This search covers 8 crystals of space group Ima2. The target minimum direct gap is 4.21 eV, within 0.10 eV. Candidates are calculated one after the other with r2SCAN in the unnamed code. The table gives the known mean atomic mass of each candidate.

| candidate | mean atomic mass (u) |
|---|---|
| Ca2In2O5 | 43 |
| Ba2In2O5 | 65 |
| InTlTeSe | 131 |
| Ca2Ga2O5 | 33 |
| SiO2 | 20 |
| Ca2Sc2O5 | 28 |
| Sr2In2O5 | 54 |
| YInTeSe | 103 |

The choice uses a trend seen before in crystals of space group Ima2. Crystals of this kind with a higher mean atomic mass mostly have a smaller minimum direct gap. Start with SiO2. The run gives 6.70 eV. The result is too high. Next is a crystal with a higher mean atomic mass: Ba2In2O5, with 65 u. It gives 1.40 eV. A straight line through the last two results puts the target at a mean atomic mass of about 41 u. Of the candidates left, Ca2In2O5 comes nearest with 43 u, and it gives 1.52 eV. The result is too low. Next is a crystal with a lower mean atomic mass: Ca2Sc2O5, with 28 u. It gives 4.24 eV. With 4.24 eV, Ca2Sc2O5 meets the target. The search ends after four runs.